The biaxial strain in the (11-20) plane at which the volume per atom of TiCo6Ge6 (P6/mmm) reaches 12.33 Å³, within 0.03 Å³, is sought. It is determined by calculations with PBEsol in GPAW. Only the settings -3.6, -2.4, -1.2 and 0 % can be used for runs.

A first calculation is made at 0 %, with the result 12.53 Å³. The current value being too high, the next setting is taken on the side indicated by the fact that stretching a crystal usually gives it more volume. At -1.2 %, 12.34 Å³ is found. Agreement with the target within the tolerance is reached, and the search is closed, two runs having been made.